A search over share of In replaced by Al for the wanted volume per atom of In2HgSe4 (I-4)

Here is the question. At which share of In replaced by Al does the volume per atom of In2HgSe4 (I-4) reach 28.3 Å³, within 0.1 Å³? We answer it with PBEsol calculations in VASP 6.6.1. The catch is that runs exist for 0, 25, 50, 75 and 100 % and for nothing in between.

The first run is at 75 %. It gives 26.0 Å³. Too low. With only one point, the direction is unclear. A second run at 100 % gives 25.4 Å³. That made things worse. So we try 25 % instead, going the other way. It gives 27.7 Å³. Use the last two points for a linear estimate. That gives about 5 %. The available setting nearest to it is 0 %, with 28.3 Å³. This is close enough to 28.3 Å³. We are done, after four runs.